The aim here is to find the biaxial strain in its plane at which the mean nearest-neighbour distance of WMoSe4 (single layer) comes to 2.533 Å, within 0.002 Å. Each step is an LDA calculation run in VASP. Since calculations could be done at 0, +1.5, +3 and +4.5 % only, the question must be answered among these values.

We begin at 0 % and obtain 2.508 Å. With the value too low, the relevant fact is that stretching a crystal usually moves its atoms apart. Accordingly the next run uses +1.5 %, giving 2.518 Å.

Moving in the same direction again, to +4.5 %, gives 2.537 Å. Since the target falls between the values at +1.5 % and +4.5 %, we try +3 %, which lies in between, and obtain 2.527 Å. No available setting meets the tolerance. The neighbouring settings +3 % and +4.5 % bracket 2.533 Å, yet both miss it. +4.5 % comes closest, with 2.537 Å, and linear interpolation puts the target at roughly +3.9 %.